The task is to find the pressure at which Li8PtO6 (R-3) has a volume per atom of 7.959 Å³, to within 0.040 Å³. Each run uses PET-OMat-S in UPET 0.3.1. Runs can only be done at 0, 2.5, 5 and 10 GPa. Nothing in between is available.

A first run at 0 GPa gives a value of 8.667 Å³. So far the result is too high. It is known that pressure lowers the volume per atom. This points to 5 GPa as the next setting, and it gives 8.264 Å³.

Joining the last two results by a straight line gives about 8.8 GPa for the target. At 10 GPa, the nearest setting, the result is 7.950 Å³. This meets the tolerance, which ends the search after three runs.